Target: a mean nearest-neighbour distance of 1.8742 Å for Al2O3 (R3m), within 0.0010 Å. The strain along [0001] under uniaxial stress is varied in PBE+D4 runs with CP2K. Calculations can be done at -2.4, -1.2, 0, +1.2 and +2.4 % and at no other settings.

A first run at 0 % yields 1.8672 Å. Because stretching a crystal usually moves its atoms apart, a value that is too low points to +1.2 % as the next setting. It gives 1.8721 Å. The last step went the right way but not far enough, so the next run goes further, to +2.4 %: 1.8748 Å. This is within tolerance of the target, so the search ends. Interpolation between the runs puts exactly 1.8742 Å at about +2.13 %.